Selecting among mercury-doped crystals by change in volume per atom

Among 11 mercury-doped crystals, one is sought whose change in volume per atom is 2.13 %, within 0.20 %. Each candidate is calculated in turn, using PBEsol in VASP.

Below, the distance to the site's neighbours of each candidate is given. All values stem from earlier calculations.

| candidate | crystal structure | defect | mean distance to neighbours (Å) |
|---|---|---|---|
| AlCuSi2O6 | C2/c | Hg-doped, cell of 40 atoms | 2.296 |
| AlSb | Pa-3 | Hg-doped, cell of 32 atoms | 2.805 |
| NaBr | rock salt | Hg-doped, cell of 32 atoms | 3.053 |
| Na3AgO | Pm-3m | Hg-doped, cell of 35 atoms | 3.334 |
| LaYAl2O6 | R32 | Hg-doped, cell of 40 atoms | 2.190 |
| Hf2InC | P6_3/mmc | Hg-doped, cell of 32 atoms | 3.191 |
| Al2Ga3Sb5 | R3m | Hg-doped, cell of 30 atoms | 2.747 |
| ZnAl2O4 | spinel | Hg-doped, cell of 28 atoms | 2.222 |
| Al2Ru | Fddd | Hg-doped, cell of 24 atoms | 2.717 |
| ScZnAlO4 | R3m | Hg-doped, cell of 28 atoms | 2.146 |
| AlGa5As6 | Pm | Hg-doped, cell of 24 atoms | 2.576 |

The choice is guided by earlier results. For mercury-doped crystals, those with a larger distance to the site's neighbours mostly show a smaller change in volume per atom.

The first calculation is for Hg-doped Hf2InC. Its change in volume per atom is -0.14 %. The value is too low. So the search moves to a smaller distance to the site's neighbours. The next candidate is Hg-doped AlSb (2.805 Å), which gives 0.32 %. This is too low. So the next candidate should have a smaller distance to the site's neighbours. It is Hg-doped Al2Ru, with a distance to the site's neighbours of 2.717 Å. It gives 2.08 %. The value is close enough to 2.13 %. This crystal is therefore the answer.